At which biaxial strain in the (001) plane does the band gap of Si3GeO8 (Cmmm) reach 4.124 eV, within 0.030 eV? I answer this question with PBE+D3 calculations in Quantum ESPRESSO 7.5. Before these calculations, I relaxed the crystal structures with PBEsol. For this question, I am limited to -1.5, 0, +1.5 and +3 %.

I start with a run at +3 % and obtain 3.623 eV. At the extreme setting I started from, the result was too low. With just one direction left open, +1.5 % is next, and it gives 3.768 eV. Fitting a straight line through the two latest runs, I estimate -2.2 %. At -1.5 %, the closest setting available, the value is 4.135 eV. The result is close enough to the target, so I end the search after three runs.